### Finding the share of Ti replaced by Nb that gives TiC (rock salt) the volume per atom we want

We run Quantum ESPRESSO with PBEsol on TiC (rock salt) and change the share of Ti replaced by Nb until the volume per atom lands on 10.77 Å³, within 0.06 Å³. The settings we can actually compute are 0, 25, 50, 75 and 100 %, and that is the full list.

We begin with 50 %, which gives 10.49 Å³. We're below the target, but with a single run we can't tell which direction helps. So we run at 0 % and get 9.89 Å³.

Fitting a straight line to the last two results, we land at roughly 73 %. The closest setting is 75 %, and there we get 10.75 Å³. This one lands close enough to 10.77 Å³, inside the tolerance, and the search ends.